Matching a target band gap within crystals that contain magnesium

Aim: among 8 crystals that contain magnesium, find one with a band gap of 6.428 eV, within 0.080 eV. Candidates are calculated one by one with HSE06+D3(BJ)-ATM in the unnamed plane-wave code. The structures were relaxed beforehand with PBE, a different method. Below, the mean atomic mass of each candidate, known in advance.

```
candidate         mean atomic mass (u)
Mg2Al3InO8 (Cm)                   26.6
MgZnAl3InO8 (Cm)                  29.5
Mg3ZnO4 (R-3m)                    25.3
Mg4As2O9 (P-3)                    26.1
MgZn2Cd2S5 (R3m)                  54.0
Mg4As2O9 (P-3c1)                  26.1
MgZnO2 (P3m1)                     30.4
Na2MgC2O6 (R-3)                   17.3
```

Among crystals that contain magnesium, those whose mean atomic mass is higher have mostly shown a smaller band gap in earlier results. The search uses this as a guide. First up is MgZn2Cd2S5, at 2.602 eV. Since the result falls short of the target, the next candidate is chosen with a lower mean atomic mass. This is Na2MgC2O6, with a mean atomic mass of 17.3 u, and its calculation yields 6.452 eV. That matches the target of 6.428 eV, so this is the crystal sought, found after two runs.